# Locating the share of Nb replaced by Ag at which Nb (bcc) attains a required mean nearest-neighbour distance

At which share of Nb replaced by Ag does the mean nearest-neighbour distance of Nb (bcc) come to 2.8145 Å within 0.0020 Å? This was determined from a series of LDA calculations performed with SIESTA 5.4.2. Runs are available at 0, 25, 50 and 75 % and at no other settings.

We began at 0 %, which yields 2.8182 Å. Since the first run was made at an extreme setting and the value obtained was too high, the remaining settings all lie on one side. Of these, 50 % is the next, and it gives 2.8059 Å. A linear estimate based on the last two points places the target near 15 %. We therefore ran at 25 %, the closest setting available, and obtained 2.8104 Å. Neither 0 % nor 25 %, which are neighbours among the available settings, gives a result within the tolerance, although the target of 2.8145 Å lies between the two. The closer is 0 %, at 2.8182 Å. A straight-line estimate between the two results places the target at approximately 12 %.